### The minimum direct gap as a criterion for choosing among crystals of space group P31m

Which of 13 crystals of space group P31m has a minimum direct gap of 1.2 eV, within 0.1 eV? The minimum direct gap is calculated for one candidate at a time with HSE06 in VASP. The structures used here come from an earlier relaxation with PBEsol. The table below lists the mean atomic masses of the candidates, which are already known.

| candidate | mean atomic mass (u) |
|---|---|
| ZnBe3Cd2Te3Se3 | 78.08 |
| Cd3Hg3TeSe2S3 | 110.06 |
| AlGa3In2As6 | 76.28 |
| Tl4Au6S5 | 143.98 |
| Hg3Pb3TeSe2S3 | 133.76 |
| ScAl2In3N6 | 43.95 |
| ScGa3In2N6 | 47.32 |
| Zn3Hg3TeSe2S3 | 98.30 |
| Cs4Au6S5 | 124.92 |
| Zn6TeS5 | 56.68 |
| ScAl2B3N6 | 17.95 |
| ScAl3In2N6 | 36.63 |
| Hg6TeS5 | 124.29 |

Among crystals of space group P31m, a higher mean atomic mass has in earlier results mostly gone together with a smaller minimum direct gap. The search draws on this tendency. We begin with ScAl2In3N6, which gives 2.5 eV. The next candidate, ZnBe3Cd2Te3Se3, has a higher mean atomic mass of 78.08 u, since the last result was too high. It gives 2.3 eV. The result exceeds the target. We therefore turn to Hg6TeS5, whose mean atomic mass of 124.29 u is higher. Its value is 0.3 eV. A straight line through the last two results puts the target at a mean atomic mass of about 103.50 u. Among the remaining candidates, Zn3Hg3TeSe2S3 comes nearest with 98.30 u, and it gives 1.2 eV. This value is close enough to the target of 1.2 eV. The search among the crystals ends here.